ZrHfO4 (Pmmn): adjusting the strain along [010] under uniaxial stress to obtain a set density

This search looked for the strain along [010] under uniaxial stress that gave ZrHfO4 (Pmmn) a density of 8.35 g/cm³, within 0.01 g/cm³. The density was calculated with PET-OMAD-S, using UPET 0.3.1. We were able to run the calculations at 0, +1, +2 and +3 % and at no other settings.

The first setting tried was 0 %, and the result was 8.41 g/cm³.

At this point the value was too high. From physics, stretching a crystal usually lowers its density. Following this, +2 % was run next and gave 8.35 g/cm³.

This result was close enough to the target of 8.35 g/cm³, and the search was stopped after two runs.